**Searching crystals of space group I4mm for a wanted effective hole mass**

This search goes through 11 crystals of space group I4mm to find an effective hole mass of 0.24 mₑ, within 0.03 mₑ. We calculate the effective hole mass with PBEsol in VASP 6.6.1 for one crystal at a time. Earlier calculations provide the following values of the band gap for the candidates.

| candidate | band gap (eV) |
|---|---|
| Zr2TiSnPb4O12 | 2.316 |
| ScBiSO2 | 1.662 |
| Ba4BiPO | 0.467 |
| SrLaGaO4 | 3.256 |
| LaLuMgS4 | 1.596 |
| BaSr3Sb2O | 0.675 |
| LaScPbO4 | 2.040 |
| ScBiTeO2 | 0.628 |
| ScBiSeO2 | 1.319 |
| ZrHf3Pb4O12 | 2.168 |
| HfTiPb3O7 | 1.328 |

Among crystals of space group I4mm, a larger band gap mostly goes with a larger effective hole mass, as earlier results show. The search uses this to choose its candidates.

1. The search starts with Zr2TiSnPb4O12, whose effective hole mass comes out as 0.64 mₑ.
2. Too high, so we pick a crystal with a smaller band gap, namely ScBiSO2 at 1.662 eV. It yields 0.64 mₑ.
3. A smaller band gap should bring the value down, so we try ScBiSeO2 (1.319 eV) and find 0.46 mₑ.
4. A straight line through the last two results puts the target at a band gap of about 0.900 eV. Among the crystals left, BaSr3Sb2O comes nearest with 0.675 eV, and it gives 0.22 mₑ.

This crystal is therefore the one the search looks for.